For Al8SbAs7 (Pm) I wanted the strain along [010] under uniaxial stress at which the density reaches 3.79 g/cm³, within 0.01 g/cm³. I searched for it with r2SCAN calculations in VASP. The available settings are -2.4, -1.2, 0, +1.2 and +2.4 %. No runs are possible between or beyond these values.

The search began at −1.2 %, with a result of 3.81 g/cm³.
The current value is too high. Stretching a crystal usually lowers its density, so I chose 0 % as the next setting. It gave 3.79 g/cm³.
Since this lies within the tolerance, no further runs were needed. The search took two runs in total.